Among 11 crystals that contain silver, we look for a volume per atom of 23.102 Å³ within 0.400 Å³, computing each candidate with MACE-MPA-0 in MACE 0.3.16.

Each candidate comes with a known mean atomic mass, as listed here:

```
candidate     structure  mean atomic mass (u)
CoCuAg             P3m1                  76.8
ZnGaAgPt          F-43m                 109.5
Li8Ag4Bi3Sb       P-43m                  77.2
CuAg2Sn            Pmm2                  99.5
In3Cu2Ag5            Pm                 101.1
Ag2Pb            P6/mmm                 141.0
Cu5AgSn2           Pmm2                  82.9
Cu3Ag        Cu3Au type                  74.6
Al3Ag              Cmmm                  47.2
Y3Zn2Ag          P4/mmm                  84.2
Al2NiAg            R-3m                  55.1
```

Earlier results indicate that, among crystals that contain silver, the volume per atom is mostly larger when the mean atomic mass is higher. We let this guide the search.

The search opens with Al2NiAg. Its volume per atom is 14.634 Å³. This is too low, so we take a crystal with a higher mean atomic mass next: ZnGaAgPt, whose mean atomic mass is 109.5 u. It gives 15.907 Å³. To raise the result, we pick Ag2Pb, whose mean atomic mass is higher at 141.0 u. The calculation gives 23.059 Å³. The value meets the target of 23.102 Å³ within the tolerance, so this crystal is the one we want.